The question is which of 13 crystals of three elements has a maximum zone-centre phonon frequency without LO shift of 516.4 cm⁻¹, within 20.0 cm⁻¹. The maximum zone-centre phonon frequency without LO shift is calculated for one candidate at a time with PET-OMat-S in UPET. The volume per atom of each candidate is known from earlier calculations and is listed in the following table.

\begin{tabular}{lr}
\hline
candidate & volume per atom (Å³) \\
\hline
Co2Ni2Ag (R-3m) & 12.3 \\
Zr3MoN4 (Cmmm) & 11.6 \\
CoNiSe4 (P2/m) & 17.7 \\
Ni2PBr (P-4m2) & 17.5 \\
HfWTe8 (P422) & 30.3 \\
Pt3Ru3W2 (P-6m2) & 14.8 \\
InAuSn3 (Cc) & 26.1 \\
Ni2RuGe6 (P-3m1) & 16.2 \\
Zr4AlN3 (P6\_3/mmc) & 14.3 \\
TiPdSi2 (Pmc2\_1) & 15.0 \\
PdIrSi2 (P4/mmm) & 13.9 \\
Al3P2N (P3m1) & 17.2 \\
Re3MoO12 (P4/mmm) & 13.7 \\
\hline
\end{tabular}

Within crystals of three elements, those with a larger volume per atom have in earlier results mostly shown a lower maximum zone-centre phonon frequency without LO shift. The next candidate is chosen with this in mind.

Starting with PdIrSi2, one obtains 351.6 cm⁻¹. The value lies below the target. Choosing a smaller volume per atom, the next candidate is Co2Ni2Ag at 12.3 Å³, giving 280.9 cm⁻¹. Contrary to expectation, the calculation for Co2Ni2Ag moves the result away from the target. The volume per atom is therefore not decisive by itself. The search is continued. Being below the target, the result points to a crystal with a smaller volume per atom. For Zr3MoN4, with 11.6 Å³, the calculation gives 529.8 cm⁻¹. The crystal thus meets the target of 516.4 cm⁻¹, and no further candidate is examined.